Our question is this: which pressure brings the maximum zone-centre phonon frequency without LO shift of SiGe (P3m1) to 466.79 cm⁻¹, to within 2.00 cm⁻¹? To find out, we run calculations with Tersoff in LAMMPS 22 Jul 2025. We can only run the calculations at the following settings: 0, 1.5, 3, 4.5 and 6 GPa. Values in between are not available.

At 0 GPa, the first calculation gives 446.58 cm⁻¹.

Here is what we know so far: the first run used the end of the range, and its value is too low. The remaining settings all lie on one side of it. Trying 3 GPa next, we get 465.59 cm⁻¹.

This result is within the tolerance, and we are done after two runs.